Target volume per atom for KNbO3 (R3m) and the biaxial strain in the (11-20) plane that gets there

For KNbO3 (R3m), at which biaxial strain in the (11-20) plane does the volume per atom come to 13.21 Å³ within 0.04 Å³? This is settled by r2SCAN calculations in the unnamed code. Only -2, -1, 0, +1 and +2 % are on offer as run settings.

The first run, at 0 %, gives 13.01 Å³.

+1 % was chosen next because stretching a crystal usually gives it more volume and the last value was too low. It comes out at 13.19 Å³. That is near enough to 13.21 Å³. Search finished after two runs.